The task is to find, among 10 crystals that contain titanium, a crystal whose maximum atomic spin moment is 0.132 μB, to within 0.030 μB. Each candidate is calculated in turn with PBEsol in GPAW 26.7.0. Before these calculations, the structures had been relaxed with another method, PBE.

The table below lists the density of states near the Fermi level of each candidate, taken from earlier calculations.

```json
[
  {"candidate": "TiCu", "structure": "Pmma", "DOS within 0.2 eV of the Fermi level (states/eV per atom)": 1.3},
  {"candidate": "YScTi2O6", "structure": "P3m1", "DOS within 0.2 eV of the Fermi level (states/eV per atom)": 0.4},
  {"candidate": "TiAl4W", "structure": "F222", "DOS within 0.2 eV of the Fermi level (states/eV per atom)": 1.0},
  {"candidate": "Ti6CoCu", "structure": "P-6m2", "DOS within 0.2 eV of the Fermi level (states/eV per atom)": 1.4},
  {"candidate": "TiNbO4", "structure": "I-4m2", "DOS within 0.2 eV of the Fermi level (states/eV per atom)": 0.6},
  {"candidate": "Hf2TiSe6", "structure": "Immm", "DOS within 0.2 eV of the Fermi level (states/eV per atom)": 0.5},
  {"candidate": "TiCrMo2B4", "structure": "Amm2", "DOS within 0.2 eV of the Fermi level (states/eV per atom)": 0.6},
  {"candidate": "TiVO4", "structure": "Cmmm", "DOS within 0.2 eV of the Fermi level (states/eV per atom)": 0.5},
  {"candidate": "TiAl3O6", "structure": "R3", "DOS within 0.2 eV of the Fermi level (states/eV per atom)": 0.5},
  {"candidate": "TiSiSnC", "structure": "P3m1", "DOS within 0.2 eV of the Fermi level (states/eV per atom)": 0.8}
]
```

In earlier results for crystals that contain titanium, the density of states near the Fermi level and the maximum atomic spin moment have mostly moved in opposite directions, so that a higher density of states near the Fermi level usually means a smaller maximum atomic spin moment. We follow this pattern when choosing the next candidate.

1. We begin with TiVO4. Its maximum atomic spin moment comes out as 0.923 μB.
2. Too high. TiCu, with a higher density of states near the Fermi level of 1.3 states/eV per atom, comes next. It yields 0.000 μB.
3. As the value falls short of the target, a crystal with a lower density of states near the Fermi level is chosen next. This is TiAl4W, at 1.0 states/eV per atom, and the result is 0.120 μB.

TiAl4W meets the target with 0.120 μB. The search took three runs.